To find which of 9 crystals that contain zinc has a maximum zone-centre phonon frequency without LO shift of 322 cm⁻¹ within 20 cm⁻¹, candidates are calculated one at a time with PBEsol in the unnamed plane-wave code. For each candidate, the volume per atom is already known from earlier calculations:

```
candidate    structure  volume per atom (Å³)
Mg3Zn2O5          R-3m                 9.493
ZnBeSe2         Pmc2_1                19.473
MgZn3O4             Cm                11.802
Zn3CdSiSnO8        R3m                11.181
Mg2ZnCdO4         P4mm                10.547
Zn6Te3Se2S        P3m1                24.558
ZnBeGe2N4          I-4                10.216
Zn2GaIn3O8        R-3m                12.107
Zn5HgSe2S4        P3m1                21.185
```

In earlier results for crystals that contain zinc, volume per atom and maximum zone-centre phonon frequency without LO shift have mostly moved in opposite directions, a larger volume per atom going with a lower maximum zone-centre phonon frequency without LO shift. This helps decide which candidate to try.

The calculation for Mg2ZnCdO4, the first candidate, gives 561 cm⁻¹. That is too high, so a crystal with a larger volume per atom comes next: ZnBeSe2, whose volume per atom is 19.473 Å³. It gives 524 cm⁻¹. The result is above the target. The next candidate, Zn6Te3Se2S, has a larger volume per atom of 24.558 Å³ and gives 309 cm⁻¹. With this result the target is met, and the search among the crystals is complete.